For Si3SnO8 (P2/m), I searched for the biaxial strain in the (001) plane that gives a strain normal to the plane of 0.663 % within 0.200 %, using MACE-MPA-0 in MACE 0.3.16. There are no runs outside -1.6, -0.8, +0.8 and +1.6 %, so intermediate settings cannot be checked.

Starting at +0.8 % gives -0.748 %.
Current result: too low. A crystal that is stretched in a plane usually gets thinner across it, so the correction points one way, and -0.8 % is the next run. It gives 0.767 %.
The target was 0.663 %, and this result is within the tolerance, which ends the search.
If exactly 0.663 % is wanted, interpolating the runs gives roughly -0.690 %.